Here we search for the biaxial strain in the (0001) plane that gives Al4GaInN6 (P3m1) a minimum direct gap of 2.59 eV, with a tolerance of 0.01 eV, by running GLLB-SC calculations in GPAW 26.7.0. Before these calculations, the crystal structures had been relaxed with a different method, PBEsol. Runs are available at -0.75, 0, +0.75 and +1.5 % and at no other settings.

Starting at +0.75 %, the calculation returns 2.74 eV. We are above the target, so we need a second point to see the trend. At +1.5 % we get 2.79 eV.

The last step went the wrong way, so we go to the other side, to −0.75 %. This gives 2.59 eV. This result is close enough to the target, so the search stops after three runs.